Using PBEsol in Quantum ESPRESSO 7.5, candidates from 8 crystals of space group Cmmm are calculated in turn to find a formation energy of -1.72 eV/atom, within 0.08 eV/atom.

The candidates, with mean nearest-neighbour distance as known from earlier calculations:

| candidate | mean nearest-neighbour distance (Å) |
|---|---|
| SiGe2PbO8 | 1.87 |
| FeNiF4 | 2.00 |
| TiAlW4 | 2.69 |
| LaNi4Pd | 2.50 |
| ZrGe2SnO8 | 1.93 |
| Ag3Rh | 2.76 |
| V3WO8 | 1.92 |
| WMoO6 | 1.90 |

Earlier results for crystals of space group Cmmm show that those with a larger mean nearest-neighbour distance mostly have a higher formation energy. This guides the choice.

1. First candidate: ZrGe2SnO8, with a formation energy of -2.08 eV/atom.
2. That is below the target, so the next candidate should have a larger mean nearest-neighbour distance: FeNiF4, whose mean nearest-neighbour distance is 2.00 Å. It gives -1.75 eV/atom.

Close enough to -1.72 eV/atom, so this crystal is the one looked for.